## Which of the crystals of space group P6_3/mmc has the wanted volume per atom

The question is which of 11 crystals of space group P6_3/mmc reaches a volume per atom of 11.454 Å³ within 0.400 Å³. Each candidate gets its own MS-PBEl calculation in VASP 6.6.1. I already have the mean atomic mass for all candidates, as follows.

```
candidate  mean atomic mass (u)
YAuO2                      79.5
Ge                         72.6
LiYO2                      32.0
TiN                        30.9
YAgO2                      57.2
Ti2GeC                     45.1
Ti2AlC                     33.7
NbS                        62.5
YCuO2                      46.1
AlAgO2                     41.7
CsYO2                      63.5
```

Earlier results for crystals of space group P6_3/mmc show that those with a higher mean atomic mass mostly have a larger volume per atom. I use this to guide the choice.

Starting with YCuO2, I obtain a volume per atom of 15.655 Å³. To bring the value down I go to a lower mean atomic mass: TiN at 30.9 u gives 11.302 Å³. This is the crystal I was looking for.